Using CP2K with LDA, runs for TiSnPb2O6 (Pmm2) at different values of biaxial strain in the (001) plane are made until the mean nearest-neighbour distance comes within 0.0008 Å of 2.0111 Å. Only -1.5, -0.75, 0, +0.75 and +1.5 % are available as settings for the runs.

First run at 0 %: 2.0196 Å. Result too high at this point. It is known that stretching a crystal usually moves its atoms apart. Following that, -1.5 % was tried and gave 2.0106 Å. That is within tolerance, so the search stops here. By interpolation, the setting for exactly 2.0111 Å is about -1.417 %.